## A screen of crystals of four elements by elastic constant C44

Using PET-MAD-S 1.6 in UPET, we calculate the elastic constant C44 of 13 crystals of four elements one by one until one reaches 34 GPa, within 2 GPa.

Values of the volume per atom for all candidates, known from earlier calculations, are given here.

| candidate | structure | volume per atom (Å³) |
|---|---|---|
| NaAsNF | R3m | 12.8 |
| InBSbP | P3m1 | 21.7 |
| Nb2Si2CN | P4mm | 11.6 |
| AlIn4As2P3 | R3m | 25.7 |
| GaIn2Sb2As | P3m1 | 30.8 |
| LiTa2SbN4 | I-4m2 | 10.9 |
| CaSnNCl | R3m | 21.5 |
| Al2InBAs4 | R3m | 21.9 |
| CaMgHN | I-4m2 | 13.2 |
| GaCuTeSe | P3m1 | 24.7 |
| LiAlCd2Se4 | I-42m | 25.9 |
| NaSr2AsI2 | P-6m2 | 35.5 |
| Al3Ga2InP6 | P31m | 21.2 |

For crystals of four elements, previous results suggest a simple guide: where the volume per atom is larger, the elastic constant C44 is mostly lower. The candidates are picked with this in mind.

The search starts with Al3Ga2InP6, which gives 37 GPa. That is too high, so the next candidate has a larger volume per atom: Al2InBAs4, with 21.9 Å³. It gives 34 GPa. With this result the search is complete, and this is the crystal that was looked for.